# Finding the pressure that gives AlBN2 (Cm) a target band gap

The goal is a band gap of 1.80 eV, within 0.02 eV, for AlBN2 (Cm), and the setting we vary is the pressure. All runs use rev-vdW-DF2 in Quantum ESPRESSO. The calculations can only be carried out at 0, 4, 8 and 12 GPa, so the answer has to come from among these settings.

A first run at 0 GPa comes out at 1.75 eV. Since the extreme setting we began with gave a value that was too low, the search could only proceed in one direction. Running 8 GPa next gave 1.93 eV. Drawing a straight line through the last two results puts the target near 2.2 GPa, so we run at 4 GPa, the closest setting available, and get 1.83 eV. The target of 1.80 eV lies between the results for 0 GPa and 4 GPa, two neighbouring settings, and neither is close enough to count. The search therefore ends with 4 GPa as the closest setting, at 1.83 eV. Linear interpolation between the two results suggests the target would be reached at about 2.5 GPa.